## A target minimum direct gap among crystals that contain platinum

Which of 13 crystals that contain platinum has a minimum direct gap of 1.924 eV, within 0.100 eV? To find out, I calculated the minimum direct gap with PBEsol in Quantum ESPRESSO for one candidate after another. Earlier calculations give the mean nearest-neighbour distance for all candidates. I list them below.

| candidate | mean nearest-neighbour distance (Å) |
|---|---|
| InAgPt3O8 (R3m) | 2.05 |
| ZrPtSi (half-Heusler) | 2.63 |
| K2PtH4 (I4/mmm) | 1.98 |
| CsRbPt3S4 (Fmm2) | 2.62 |
| Li2PtH6 (Fm-3m) | 1.79 |
| Hf4NiPt3Ge4 (R3m) | 2.58 |
| Cs2PtH6 (Fm-3m) | 1.99 |
| NbInPt (half-Heusler) | 2.68 |
| TaTlPt (half-Heusler) | 2.70 |
| CdPtF6 (R-3m) | 1.99 |
| PtP2 (Pa-3) | 2.25 |
| YPtSb (half-Heusler) | 2.83 |
| Na2PtO2 (Immm) | 2.16 |

The choice of candidates follows earlier results for crystals that contain platinum: there, those whose mean nearest-neighbour distance is larger mostly have a minimum direct gap that is smaller. The search began with TaTlPt, which gave a minimum direct gap of 1.041 eV. Since the result was too low, the next candidate needed a smaller mean nearest-neighbour distance. I chose Hf4NiPt3Ge4, with 2.58 Å, and got 1.310 eV. Following a straight line through the last two results leads to a mean nearest-neighbour distance of about 2.31 Å. I ran PtP2, the nearest remaining candidate at 2.25 Å, and obtained 1.558 eV. To bring the value up, I turned to a crystal with a smaller mean nearest-neighbour distance. That was Na2PtO2, at 2.16 Å, which gave 1.868 eV. This crystal is the one I was looking for, so the search ends here.